# Reaching a chosen density in MnFe2Co2 (Fmmm) by adjusting the biaxial strain in the (001) plane

The target is a density of 8.50 g/cm³ (within 0.02 g/cm³) for MnFe2Co2 (Fmmm). Calculations with MEAM in LAMMPS locate the required biaxial strain in the (001) plane. The accessible settings are limited to -3, -2, -1 and 0 %.

A first calculation at 0 % returns 8.17 g/cm³. Because stretching a crystal usually lowers its density, a result that is too low points to −1 % as the next setting. This run gives 8.28 g/cm³. Linear estimation from the last two points suggests about −3.0 %, so −3 % is run next, yielding 8.50 g/cm³. This value is within the tolerance, and the search stops here after three runs.